Our goal was a density of 6.62 g/cm³, within 0.01 g/cm³, for ScInN2 (P4/mmm). The question was which strain along [110] under uniaxial stress gave this, and we found out by calculation with PBEsol in Quantum ESPRESSO 7.5. We restricted ourselves to -3, -2, -1 and 0 %, because no calculations could be carried out at any other setting.

At 0 %, the first calculation gave 6.54 g/cm³.

At this point the value was too low. We knew that stretching a crystal usually lowers its density, so we chose −2 % as the next setting, on the side that this pointed to. It gave 6.59 g/cm³.

A linear estimate from the last two runs put the target near −3.2 %. We used −3 %, the closest setting we could take, and obtained 6.62 g/cm³.

The value lay within the tolerance, and the search was complete after three runs.